Finding a crystal with a chosen ionisation energy among films with (0001) faces

This search covers 11 films with (0001) faces. The target is an ionisation energy of 7.036 eV, within 0.200 eV, calculated with PBE in SIESTA for one candidate at a time.

Earlier calculations give the band gap of each candidate, listed below.

| candidate | crystal structure | film | band gap (eV) |
|---|---|---|---|
| TiC(0001) | P6_3/mmc | 8.6 Å | 0.4 |
| Si3N4(0001) | P6_3/m | 5.8 Å | 2.1 |
| In2Se3(0001) | R-3c | 6.3 Å | 0.8 |
| Ga3InO6(0001) | – | 9 Å, In at the surface | 1.8 |
| Li3Sb(0001) | P6_3/mmc | 8.3 Å | 1.1 |
| Ga2O3(0001) | R-3c | 4.5 Å | 2.3 |
| Al2O3(0001) | R-3c | 6.6 Å | 5.0 |
| YOF(0001) | R-3m | 6.3 Å | 5.0 |
| SrZnCdP2(0001) | – | 15 Å, Zn at the surface | 0.6 |
| Sc2O3(0001) | P-3m1 | 5.5 Å | 3.9 |
| LuGa3O6(0001) | – | 9 Å, Lu at the surface | 2.2 |

Previous calculations on films with (0001) faces show a tendency for the ionisation energy to be higher when the band gap is larger, and this informs the selection.

The calculation for TiC(0001), the first candidate, gives an ionisation energy of 4.122 eV. The value lies below the target. The next candidate has a larger band gap: Sc2O3(0001), at 3.9 eV, which gives 6.891 eV. This matches the target of 7.036 eV within the tolerance, so the search is complete.